At which strain along [010] under uniaxial stress does the minimum direct gap of MgZn2CdTe4 (Pmm2) come to 1.09 eV, within 0.01 eV? This is answered with PBE in VASP 6.6.1. The calculations cover only the settings 0, +1.5, +3 and +4.5 %.

At +1.5 %, the first run gives 1.04 eV. The value is too low. The direction is not yet known. A second run at +3 % gives 1.00 eV. By a linear estimate from the last two runs, the target lies at about -0.4 %. The next run is at 0 %, the closest setting. It gives 1.09 eV. This is within the tolerance. The search ends here.